**Matching a wanted maximum atomic spin moment among crystals of space group Pmmm**

Among 11 crystals of space group Pmmm, we seek one whose maximum atomic spin moment is 6.62 μB, within 0.20 μB. Calculations with PBE+U in VASP 6.6.1 check the candidates one at a time. Earlier calculations give the volume per atom of each candidate. The table lists them.

```
candidate,volume per atom (Å³)
Sr2LaMn3O7,14.50
Ba2LuNi3O7,13.39
Ca2YMn3O7,13.39
Gd3Pd4As2P2,19.25
LaGdCo4Ni6,14.12
Eu2AlPd5Si4,17.71
Eu2Ni5Cu5,14.92
SrCaNi2O4,13.10
Li2Gd2Fe5Cu3,15.11
Ba2LaMn3O7,15.27
Ca2LaMn3O7,13.86
```

Earlier results give a useful hint, at least for crystals of space group Pmmm. The volumes per atom and maximum atomic spin moments mostly move together. So a candidate with a larger volume per atom likely has a larger maximum atomic spin moment. The search begins with Gd3Pd4As2P2. The calculation gives 6.92 μB. That is too high. So the next crystal should have a smaller volume per atom. We pick Eu2AlPd5Si4, with 17.71 Å³. It gives 6.71 μB. This crystal is the one that was sought, and the search stops.